Screening crystals of space group P-42m that contain oxygen by formation energy

Question: which of 9 crystals of space group P-42m that contain oxygen has a formation energy of −3.178 eV/atom, within 0.100 eV/atom? The formation energy is calculated one candidate at a time with PBEsol in the unnamed code. The table lists the volume per atom of each candidate, taken from earlier calculations.

| candidate | volume per atom (Å³) |
|---|---|
| HfNb3O8 | 10.6 |
| InCuO | 16.9 |
| InAgO | 19.7 |
| LiInO | 16.4 |
| InAuO | 19.7 |
| HfGe3O8 | 10.0 |
| HfSn3O8 | 11.3 |
| NaInO | 21.5 |
| HfTi3O8 | 10.0 |

For crystals of space group P-42m that contain oxygen, earlier results link volume per atom and formation energy: where the volume per atom is larger, the formation energy is mostly higher as well. This sets the order of the search. The first candidate is LiInO. Its formation energy comes out as −0.955 eV/atom. Above target. Next is HfTi3O8, with a smaller volume per atom of 10.0 Å³: −3.145 eV/atom. This crystal matches the target within the tolerance, which ends the search after two runs.